The question is which strain along [1-100] under uniaxial stress brings the uniaxial stress of HfSeS (P3m1) to 0.809 GPa, with a tolerance of 0.200 GPa. It is answered with PBE+D3(BJ) calculations in VASP 6.6.1. Results can be obtained for -1.5, -0.75, +0.75 and +1.5 %, and for no setting in between or beyond.

The search begins at −1.5 %, which gives −1.915 GPa. The last result is too low. Given that more stretching needs more tensile stress, the search moves to −0.75 %. This setting yields −0.950 GPa. From a straight line through the two latest points, the target lies at about +0.62 %. At +0.75 %, the nearest setting, the result is 0.929 GPa. This run is within the tolerance. No further settings are tried.